At which strain along [0001] under uniaxial stress would the minimum direct gap of LuYO3 (P3m1) come to 6.185 eV, within 0.006 eV? We answered this with HSE06@PBE runs in GPAW 26.7.0. The geometries used here came from an earlier relaxation with PBEsol. Only the settings 0, +0.8, +1.6 and +2.4 % were accessible to the calculations.

A first run at +2.4 % gave 6.151 eV. Because the first run, at an extreme setting, already gave a value that was too low, the search could only move in one direction. +0.8 % came next and gave 6.229 eV. Following a straight line through the previous two runs to about +1.70 %, we ran at the nearest setting, +1.6 %, and obtained 6.189 eV. It was within the tolerance, so the search stopped there.

All runs are collected in the following table in the order they were carried out.

| strain (%) | minimum direct gap (eV) |
|---|---|
| 2.4 | 6.151 |
| 0.8 | 6.229 |
| 1.6 | 6.189 |